Out of 13 films with (110) faces that contain oxygen, I wanted one whose band gap came to 2.954 eV within 0.100 eV. I ran r2SCAN calculations in VASP, one candidate after another. The table below lists the mean nearest-neighbour distance of each candidate, taken from earlier calculations.

\begin{tabular}{lrrr}
\hline
candidate & crystal structure & film & mean nearest-neighbour distance (Å) \\
\hline
NaSbO2(110) & C2/c & 9.2 Å & 2.05 \\
TaRhO4(110) & I4\_1md & 4.7 Å & 1.91 \\
Li2SiO3(110) & Cmc2\_1 & 9.2 Å & 1.69 \\
CdO(110) & zinc blende & 7.2 Å & 2.14 \\
SiGeO4(110) & I4\_1md & 6.5 Å & 1.76 \\
BiVO4(110) & I4\_1/amd & 5.2 Å & 1.80 \\
NaNO2(110) & Imm2 & 9.1 Å & 1.55 \\
Zn3SO2(110) & Cmc2\_1 & 5.1 Å & 1.97 \\
GeO2(110) & I-42d & 7.2 Å & 1.71 \\
TaO2(110) & I4\_1/amd & 7.1 Å & 1.92 \\
Ba2YNbO6(110) & Fm-3m & 5.9 Å & 2.11 \\
NbO(110) & Pm-3m & 9.9 Å & 2.02 \\
V2Zn2O7(110) & C2/m & 10.1 Å & 1.77 \\
\hline
\end{tabular}

In earlier results for films with (110) faces that contain oxygen, the band gap was mostly smaller when the mean nearest-neighbour distance was larger, which I used to pick the next candidate. I started with Zn3SO2(110), which gave 2.460 eV. Too low, so I moved to a smaller mean nearest-neighbour distance and tried TaRhO4(110), whose mean nearest-neighbour distance is 1.91 Å. The result was 1.260 eV. The step to TaRhO4(110) led away from the target, against expectation, so the mean nearest-neighbour distance did not tell the whole story. The search continued. Since the value was too low, I went for GeO2(110), with a smaller mean nearest-neighbour distance of 1.71 Å. It came out at 2.891 eV. That was within the tolerance of the target, so this crystal was the one I was looking for.